Search over 12 crystals that contain nickel for a longitudinal speed of sound of 5.53 km/s within 0.09 km/s. Method: EAM in LAMMPS 22 Jul 2025, one candidate per run.

Earlier calculations give the mean nearest-neighbour distance of each candidate:

```
candidate    structure  mean nearest-neighbour distance (Å)
Fe3CoNi4Pd4       Pmm2                                 2.58
NiPd         NiAs type                                 2.64
CoNi2Pd           C2/m                                 2.53
TiNi         CsCl type                                 2.64
Ta8Ni3Pt          I4/m                                 2.56
Co2Ni5Pt        I4/mmm                                 2.51
Al3CoNi            R3m                                 2.49
Fe2Ni9Pt        P4/mmm                                 2.49
FeCo3Ni4          P2/m                                 2.50
Al2CoNi           P2_1                                 2.38
CoNiCu            I4mm                                 2.49
Fe2Ni5            C2/m                                 2.43
```

In earlier results for crystals that contain nickel, mean nearest-neighbour distances and longitudinal speeds of sound mostly move in opposite directions, a larger mean nearest-neighbour distance going with a lower longitudinal speed of sound. This guides the choice.

The first candidate is Al2CoNi, with a longitudinal speed of sound of 6.73 km/s.

Too high. Next is Al3CoNi, whose mean nearest-neighbour distance is larger (2.49 Å). Result: 6.39 km/s.

To come down, the search turns to a larger mean nearest-neighbour distance: Fe3CoNi4Pd4 (mean nearest-neighbour distance 2.58 Å) yields 4.79 km/s.

A straight line through the last two results puts the target at a mean nearest-neighbour distance of about 2.54 Å. Nearest among those left is CoNi2Pd (2.53 Å), which gives 4.93 km/s.

The result is too low. FeCo3Ni4, with the smaller mean nearest-neighbour distance of 2.50 Å, follows and gives 5.48 km/s.

The result meets 5.53 km/s within the tolerance, and this crystal is the one looked for.